## Targeting a given density of states near the Fermi level within crystals that contain sulfur

The search covers 12 crystals that contain sulfur, looking for a density of states near the Fermi level of 0.76 states/eV per atom with a tolerance of 0.02 states/eV per atom. Each candidate is calculated separately with LDA in Elk 10.4.9. Geometries come from a separate, earlier relaxation with rev-vdW-DF2. Each candidate comes with a known mean atomic mass, listed here.

```
candidate          mean atomic mass (u)
HfReSe2S2 (P-6m2)                  97.8
PtMoS4 (P2/m)                      69.9
ReWSe2S2 (P-6m2)                   98.7
ReSeS (R3m)                        99.1
Ga2Ge2S5 (P-3m1)                   49.4
TiWSe2S2 (P3m1)                    75.6
TiS2 (CdI2 type)                   37.3
TaMoS4 (P-6m2)                     67.5
TaCrS4 (P-6m2)                     60.2
NbReS4 (P-6m2)                     67.9
ZnSnS2 (P4mm)                      62.1
MoS2 (CdI2 type)                   53.4
```

The choice is guided by earlier results for crystals that contain sulfur: in these, a higher mean atomic mass mostly comes with a higher density of states near the Fermi level. For TiWSe2S2, the first candidate, the result is 0.27 states/eV per atom. This is too low, so a crystal with a higher mean atomic mass is next: ReSeS, with 99.1 u. It gives 0.75 states/eV per atom. This crystal is the one sought, which ends the search after two runs.